## Density across crystals that contain nitrogen and the search for a target value

We want to find, among 13 crystals that contain nitrogen, one with a density of 6.194 g/cm³, give or take 0.200 g/cm³. I calculate the density with SevenNet-l3i5+D3(BJ) in SevenNet 0.13.0 for one candidate after the other. We already know the mean atomic mass of all the candidates. They are listed here:

\begin{tabular}{lrr}
\hline
candidate & structure & mean atomic mass (u) \\
\hline
RbN3 & P4/mmm & 31.87 \\
Hf2N2O & C2/c & 80.20 \\
MgGeN2 & P3m1 & 31.24 \\
GaInB2N4 & P-42m & 32.77 \\
Si4GeSnN8 & Pm & 29.70 \\
AlGa2As3N6 & Cm & 39.60 \\
Y3AlGa2N6 & Cm & 43.10 \\
Al4GaIn3N8 & P1 & 39.64 \\
ScGaInN3 & Pc & 45.25 \\
LaHfNO2 & I2\_12\_12\_1 & 72.68 \\
AlB2N3 & P6\_3/mmc & 15.10 \\
YScAl3N5 & Imm2 & 28.48 \\
NbNO & I4\_1md & 40.97 \\
\hline
\end{tabular}

The choice was guided by earlier results for crystals that contain nitrogen, where those with a higher mean atomic mass mostly had a higher density.

1. The first calculation, for RbN3, gave 2.706 g/cm³.
2. The result lies below the target. The next candidate was LaHfNO2, with a higher mean atomic mass of 72.68 u, and it gave 8.742 g/cm³.
3. That is too high, so the next candidate has a lower mean atomic mass: ScGaInN3, with 45.25 u. It gave 5.446 g/cm³.

After three runs, the search has come up empty. Going by the results so far and the rule we used to steer it, the crystal we want should have a mean atomic mass between 45.25 u and 72.68 u, but none of the remaining candidates falls in that range. The closest we got was ScGaInN3, at 5.446 g/cm³.